I ran PBEsol in VASP to find the pressure at which Ti3VSi4 (Pm) reaches a change in volume per atom of −5.569 %. The tolerance was 0.300 %. I can only run it at 5, 10, 15 and 20 GPa.

The first run, at 15 GPa, gives −7.599 %. That is too low. One run doesn't show which way to go, so I made a second one at 20 GPa. It gives −9.592 %. From the last two runs, a linear estimate gives about 9.9 GPa. The closest available choice is 10 GPa. The result there is −5.378 %. That is close enough to the target of −5.569 %, and I stopped there.